A crystal with the wanted minimum direct gap among crystals that contain barium

Using VASP with rSCAN, I went through 14 crystals that contain barium one at a time to find one with a minimum direct gap of 3.0 eV, within 0.1 eV. These runs start from structures that PBEsol had already relaxed. Each candidate's mean atomic mass is already available. The list:

| candidate | structure | mean atomic mass (u) |
|---|---|---|
| BaSrZr2O6 | P4/mmm | 50.34 |
| Ba3SrNb2O9 | P6_3/mmc | 55.29 |
| Ba2ZrTiO6 | P4/mmm | 50.97 |
| Ba3In2O6 | I4/mmm | 67.06 |
| BaBiO3 | P2_1/c | 78.86 |
| BaSrZr2O6 | Fm-3m | 50.34 |
| Ba2ZnAs2 | Ibam | 97.98 |
| Ba2ZrHfO6 | Fm-3m | 64.04 |
| BaSrHf2O6 | Fm-3m | 67.79 |
| BaSrZr2O6 | Pmm2 | 50.34 |
| Ba3Y2O6 | I4/mmm | 62.35 |
| Ba2TiSnO6 | Amm2 | 53.72 |
| Ba2TaBiO6 | C2/m | 76.06 |
| Ba4GeTe4Se | R3m | 121.13 |

Earlier results for crystals that contain barium show that those with a higher mean atomic mass mostly have a smaller minimum direct gap. That guides which candidate to try.

Candidate 1 is Ba2TiSnO6, with a minimum direct gap of 3.3 eV. Too high. Going to a higher mean atomic mass, I picked Ba3Y2O6 (62.35 u), which gives 3.0 eV. That is the one. Finished after two runs.